The question here is at which biaxial strain in the (0001) plane the band gap of AlGa3O6 (R3) reaches 3.96 eV, within 0.04 eV. We answer it with r2SCAN+D3(BJ) calculations in VASP 6.6.1. The structures used here come from an earlier relaxation with PBE. Only a fixed set of settings is available for runs, namely -1.5, 0, +1.5 and +3 %.

Starting at 0 %, we get 3.69 eV. That is too low, and from one run we cannot tell which way to go, so the second run is at +3 %. It gives 3.10 eV. From a straight line through the last two points, the target should be at roughly -1.4 %. At -1.5 %, the nearest setting, we get 3.93 eV. This is close enough to the target of 3.96 eV, which ends the search after three runs.